## Selection of crystals that contain niobium by Debye temperature

Which of 13 crystals that contain niobium has a Debye temperature of 449 K, within 10 K? The Debye temperature is calculated for one candidate at a time with SevenNet-0 in SevenNet.

Known values of mean atomic mass for the candidates are as follows.

| candidate | structure | mean atomic mass (u) |
|---|---|---|
| Nb5VPt2 | P-4m2 | 113.2 |
| TaNb2C3 | Cm | 67.1 |
| TaNbW2 | Pmmm | 160.4 |
| Nb3Ni | Pm-3n | 84.4 |
| Nb6AlIn | Pm-3 | 87.4 |
| CsNbSe3 | cubic perovskite | 92.5 |
| NbN | wurtzite | 53.5 |
| Sr3Hf2NbO9 | P4/mmm | 57.1 |
| TaNbC2 | Imma | 74.5 |
| ZrNbO4 | P-4m2 | 41.4 |
| NbSi7C8 | P3m1 | 24.1 |
| TiTaNbAl9 | Fmm2 | 47.0 |
| NbCrO4 | Cmcm | 34.8 |

The choice is guided by earlier results for crystals that contain niobium, in which the Debye temperature is mostly lower where the mean atomic mass is higher.

The first calculation, of Nb6AlIn, yields 315 K. Since the value is too low, Sr3Hf2NbO9 follows, with its lower mean atomic mass of 57.1 u. The result is 472 K. The last two results, joined by a straight line, point to a mean atomic mass near 61.5 u. Among those left, TaNb2C3 at 67.1 u is closest, and it gives 448 K. This crystal meets the criterion, and the search concludes after three runs.